At which pressure does the minimum direct gap of ScInN2 (R-3m) reach 3.02 eV, within 0.02 eV? Calculations with revPBE in Quantum ESPRESSO 7.5 are used to answer this. For the structures themselves, a prior relaxation with PBEsol was used. Calculations are available at 0, 4, 8 and 12 GPa and at no other settings.

Starting at 0 GPa gives a value of 2.64 eV. The first run was placed at one end of the range of settings, and its result came out too low. Only settings on one side are left to try, so the search moves to 8 GPa, which gives 2.95 eV. The change was right in direction but too small. A run at 12 GPa, further along, yields 3.03 eV. The search ends here. At 12 GPa the value is 3.03 eV, close enough to 3.02 eV, and three runs were made in all. An interpolation between the runs places the exact value of 3.02 eV at about 11.50 GPa.